Using PBEsol in GPAW 26.7.0, we calculate the minimum direct gap of 12 films that contain gallium one at a time until one comes to 1.11 eV, within 0.07 eV.

From earlier calculations, the mean nearest-neighbour distance of each candidate is already known, and the table below lists these values.

\begin{tabular}{lrrr}
\hline
candidate & crystal structure & film & mean nearest-neighbour distance (Å) \\
\hline
Ga2SeS2(010) & Cc & 9.8 Å & 2.309 \\
LiGaS2(010) & Pna2\_1 & 15.8 Å & 2.296 \\
GaCuTe2(110) & – & 8 Å, Te at the surface & 2.531 \\
GaB2As3(110) & Cmc2\_1 & 10.7 Å & 2.112 \\
Ga6SbAs5(10-10) & P31m & 18.2 Å & 2.464 \\
LiGaSe2(110) & I-42d & 6.2 Å & 2.389 \\
GaAuTeSe(11-20) & R3m & 4.3 Å & 2.486 \\
Ga3Sb2As(100) & Imm2 & 4.2 Å & 2.490 \\
AlGa3Sb4(11-20) & P3m1 & 6.5 Å & 2.636 \\
GaInSb2(11-20) & R3m & 8.9 Å & 2.686 \\
Ga2AsP(11-20) & R3m & 8.0 Å & 2.363 \\
Ga2Se3(010) & Cc & 5.8 Å & 2.366 \\
\hline
\end{tabular}

To choose the next candidate, we rely on a trend seen in earlier results for films that contain gallium: a larger mean nearest-neighbour distance mostly comes with a smaller minimum direct gap.

1. We start with LiGaSe2(110), which gives 2.34 eV.
2. Too high, so we move to a larger mean nearest-neighbour distance and try GaInSb2(11-20) (2.686 Å). Its result is 0.90 eV.
3. From the last two results, a straight line reaches the target at a mean nearest-neighbour distance of about 2.643 Å. We take AlGa3Sb4(11-20) (2.636 Å), the nearest remaining candidate, and get 0.46 eV.
4. For AlGa3Sb4(11-20) the result moved the wrong way, against the rule of thumb, which shows that the mean nearest-neighbour distance does not settle everything. The search continues. To bring the result up, we choose GaAuTeSe(11-20), whose mean nearest-neighbour distance is smaller at 2.486 Å. The calculation gives 1.64 eV.
5. A linear estimate from the last two results places the target near a mean nearest-neighbour distance of 2.553 Å. The closest remaining candidate is GaCuTe2(110), at 2.531 Å, which gives 1.10 eV.

The value agrees with the target within the tolerance, and the search is complete after five runs.